# Selecting from crystals that contain bromine by effective electron mass

The target is an effective electron mass of 0.36 mₑ, within 0.02 mₑ, among 11 crystals that contain bromine. Each candidate is calculated separately with PBEsol+D3(BJ) in SIESTA.

Earlier calculations supply the following values of band gap:

| candidate | band gap (eV) |
|---|---|
| CsRbTl2BrCl5 (Imm2) | 0.3 |
| Mg2BrCl3 (P-6m2) | 2.7 |
| Cd2BrCl3 (P-6m2) | 0.8 |
| NaCdHBr2 (Pmmm) | 1.5 |
| Rb2Tl2BrCl5 (I4mm) | 0.4 |
| LiBiBr2Cl2 (Cmmm) | 2.5 |
| Zn2BrCl3 (P-6m2) | 0.7 |
| Cd3Br2Cl2F2 (Fmmm) | 2.3 |
| NaZnHBr2 (Pmmm) | 1.6 |
| Cd3BrCl3F2 (Fmm2) | 2.6 |
| Cs2NaLaBr4Cl2 (I4/mmm) | 4.3 |

For crystals that contain bromine, earlier results link a larger band gap to a larger effective electron mass in most cases, which guides the choice of candidate.

The first candidate is Cd3Br2Cl2F2, with an effective electron mass of 0.29 mₑ.

The value is too low, so Cd3BrCl3F2 is tried next for its larger band gap of 2.6 eV. It gives 0.31 mₑ.

Too low. Moving to a larger band gap, the next candidate is Mg2BrCl3 (2.7 eV), which yields 0.35 mₑ.

This is the crystal that was looked for, and the search ends.